# Searching yttrium-doped crystals for a chosen change in volume per atom

Among 8 yttrium-doped crystals, we look for a change in volume per atom of 2.63 % with a tolerance of 0.30 %. The change in volume per atom of each candidate is calculated with MACE-MPA-0 in MACE, one at a time. From earlier calculations, the distance to the site's neighbours of every candidate is already known:

```
candidate  crystal structure                                                                defect  mean distance to neighbours (Å)
CaCuO2                P4/mmm                                             Y-doped, cell of 32 atoms                             2.44
MgZn2O3                 P3m1  Y-doped, +0.75% biaxial strain in the (0001) plane, cell of 24 atoms                             2.14
SrSiO3      cubic perovskite                                             Y-doped, cell of 40 atoms                             2.55
Li3LaMn2              P6/mmm                                             Y-doped, cell of 36 atoms                             3.01
TiVSi2                  Cmmm                                             Y-doped, cell of 32 atoms                             3.05
WO3                   P4/nmm                                             Y-doped, cell of 32 atoms                             2.16
CaMgSi                  Pnma                                             Y-doped, cell of 24 atoms                             3.25
ThGa2                 P6/mmm                                             Y-doped, cell of 24 atoms                             3.24
```

The choice is guided by earlier results for yttrium-doped crystals. In these, the crystals with a larger distance to the site's neighbours mostly have a smaller change in volume per atom.

1. We start with Y-doped ThGa2, which gives -0.67 %.
2. To raise the result, we choose a smaller distance to the site's neighbours. The candidate Y-doped SrSiO3 (2.55 Å) gives -0.63 %.
3. Too low. Following the rule of thumb, we pick Y-doped MgZn2O3, with a smaller distance to the site's neighbours of 2.14 Å. The result is 2.48 %.

The result lies within the tolerance around the target, which makes this crystal the answer to the search.